## Searching crystals of space group P3m1 for a target maximum atomic spin moment

The aim is to find, among 15 crystals of space group P3m1, one with a maximum atomic spin moment of 1.721 μB to within 0.100 μB. Each candidate was calculated in turn with PBE in GPAW. The volume per atom of each candidate is already known from earlier calculations:

```
candidate     volume per atom (Å³)
Co3Ni2Pd5                   13.387
TiTa2CrN4                   12.308
Fe2CoNi                     11.430
MnZnSO                      16.791
Ti2TaCo8Mo                  12.368
MnZnSeS                     22.946
CoCu                        11.503
Mn3CdSe4                    26.875
LiCrAsCl                    18.071
MnZn4S5                     20.553
Fe2Co3Ni                    11.285
NiPd                        13.345
MnZnTeSe                    21.887
TiSi2GeSn2C2                18.864
AlCoPt                      13.597
```

Going by earlier results for crystals of space group P3m1, candidates with a larger volume per atom should mostly have a larger maximum atomic spin moment, so the choice is made on that basis. Starting with MnZn4S5, we obtain 4.198 μB. That is too high, so next is a crystal with a smaller volume per atom: CoCu, at 11.503 Å³. It gives 1.690 μB. This is the crystal sought, so the search ends here.